This section describes a search for the biaxial strain in the (110) plane that brings the volume per atom of ScS (rock salt) to 16.71 Å³, with a tolerance of 0.03 Å³. All runs use PET-OMAD-S in UPET. The available settings are limited to -1.5, -0.75, 0, +0.75 and +1.5 %, and no runs are possible at other values.

The first run is made at 0 % and gives 17.02 Å³. The value obtained so far is too high. Since stretching a crystal usually gives it more volume, the next run is made with -0.75 %, which gives 16.87 Å³.

From a linear estimate based on the last two results, the target is expected near -1.55 %. The closest setting that can be used is -1.5 %, where 16.71 Å³ is obtained. With this result inside the tolerance, the search is complete after three runs.